At which biaxial strain in the (001) plane does ZrTiO4 (Cmmm) attain an in-plane stress of -3.444 GPa, to within 0.700 GPa? This was determined from PET-MAD-S 1.6 calculations performed with UPET 0.3.1. Calculations are available only at the following settings: -2, -1, +1 and +2 %.

At +2 %, the calculation gives 6.704 GPa.

It is known that more stretching needs more tensile stress. As the value so far was too high, the search moved to -1 %, where the result was -3.791 GPa.

This agrees with the target of -3.444 GPa within the tolerance, and the search ends after two runs.

By interpolation, the setting that would give exactly -3.444 GPa is estimated at about -0.90 %.